Take Sc4AlN5 (Immm). Which biaxial strain in the (001) plane gives it a mean nearest-neighbour distance of 2.207 Å, to within 0.002 Å? We'll find out by running PBEsol in VASP 6.6.1. The choices are 0, +1.5, +3 and +4.5 %. Those are the only settings we can run.

Start with 0 %. It comes out at 2.169 Å.

Our value is too low. Because stretching a crystal usually moves its atoms apart, the next step is +3 %. It gives 2.193 Å.

The straight line through the last two results reaches the target near +4.7 %. So next is +4.5 %, the closest we have. That gives 2.206 Å.

That is within the tolerance. We stop here.